The task is to find the strain along [1-100] under uniaxial stress that puts the effective hole mass of W2TeS3 (P3m1) at 0.791 mₑ, with a tolerance of 0.006 mₑ. We calculate with PBE+D3(BJ), using GPAW. The available settings are -3.6, -2.4, -1.2 and 0 %. There are no runs at any other setting.

First run, at 0 %: 0.772 mₑ. Too low at an extreme setting means the search can only move one way. The next run uses -2.4 % and returns 0.838 mₑ. A straight line through the last two runs reaches the target at about -0.7 %. The nearest available setting is -1.2 %, which gives 0.803 mₑ. So the target of 0.791 mₑ is bracketed by the neighbours -1.2 % and 0 %, yet both fall outside the tolerance. That ends the search with no setting found. -1.2 % is closest, giving 0.803 mₑ. On a straight line between the two, the target would sit at about -0.7 %.

All runs so far, in the sequence in which they were made, are collected below.

| strain (%) | hole mass (mₑ) |
|---|---|
| 0 | 0.772 |
| -2.4 | 0.838 |
| -1.2 | 0.803 |